# Searching among crystals of space group R3m for a set value of effective electron mass

This search covers 13 crystals of space group R3m. The target is an effective electron mass of 0.483 mₑ, within 0.030 mₑ. PBEsol calculations in GPAW 26.7.0 are run for one candidate at a time.

The candidates and their minimum direct gaps, known from earlier calculations, are shown in the table below.

| candidate | minimum direct gap (eV) |
|---|---|
| BaSrHf2O6 | 3.6 |
| K2TeI3Cl3 | 1.9 |
| Cs3LuBr3Cl3 | 4.4 |
| MgZnTe2 | 1.3 |
| Cs2TeI3Cl3 | 2.0 |
| ZnCdSe2 | 0.6 |
| MgTiO3 | 3.2 |
| ScAgSe2 | 1.4 |
| NaNbO3 | 3.4 |
| Tl3SbS3 | 1.1 |
| BeHgS2 | 0.9 |
| Zn3CdSe3S | 1.1 |
| CuSbS2 | 1.2 |

Among crystals of space group R3m, a larger minimum direct gap mostly goes with a larger effective electron mass. The search uses this rule to choose the next candidate.

The calculation for BeHgS2 comes first. It yields 0.140 mₑ.

Too low, so we move to a larger minimum direct gap. The candidate is MgTiO3, at 3.2 eV. The calculation yields 0.433 mₑ.

The target is estimated at a minimum direct gap of about 3.6 eV by a straight line through the last two points, and BaSrHf2O6, with 3.6 eV, is the closest remaining choice. It gives 0.460 mₑ.

This crystal meets the requirement. The search ends after three runs.